At which pressure does Fe2NiSi (F-43m) reach a volume per atom of 11.03 Å³, within 0.06 Å³? This is determined by calculations with PET-OMat-S in UPET 0.3.1. The data set contains runs at 0, 5, 10, 15 and 20 GPa and at no other settings.

Run 1: 0 GPa, result 11.18 Å³. The current value is too high. Since pressure lowers the volume per atom, the next setting is 5 GPa, which gives 10.90 Å³. The target 11.03 Å³ is bracketed but not met. The results for 0 GPa and 5 GPa, two neighbouring settings, both miss the tolerance. 5 GPa is the closer of the two, with 10.90 Å³. A linear fit through both results meets 11.03 Å³ at about 2.7 GPa.